# Minimum direct gap among crystals of space group R3m

Search among 8 crystals of space group R3m for a minimum direct gap of 0.781 eV, within 0.040 eV. Each minimum direct gap is calculated separately, with PBE in GPAW 26.7.0. A relaxation with PBEsol preceded these calculations.

Known beforehand: the mean atomic mass of every candidate.

| candidate | mean atomic mass (u) |
|---|---|
| LiSbSO | 44 |
| LiSbSeO | 56 |
| BaSrNF | 64 |
| HgPbAsBr | 141 |
| LiSbTeO | 68 |
| Li2ZnCdP2 | 42 |
| Sc2Ni2SnTe | 76 |
| ZnBeS2 | 35 |

Among crystals of space group R3m, earlier results link the two properties. When the mean atomic mass is higher, the minimum direct gap is mostly smaller. The choice follows this.

1. The first candidate is Li2ZnCdP2. Its minimum direct gap comes out at 1.051 eV.
2. Too high. Next comes a crystal with a higher mean atomic mass, LiSbSeO (56 u). Result: 1.930 eV.
3. For LiSbSeO the value went the wrong way. The rule of thumb failed here. The mean atomic mass is not the only factor. The search continues. Since the result is too high, the next candidate has a higher mean atomic mass. This is Sc2Ni2SnTe, with 76 u. Its result: 0.786 eV.

That is close enough to 0.781 eV. This crystal is the answer.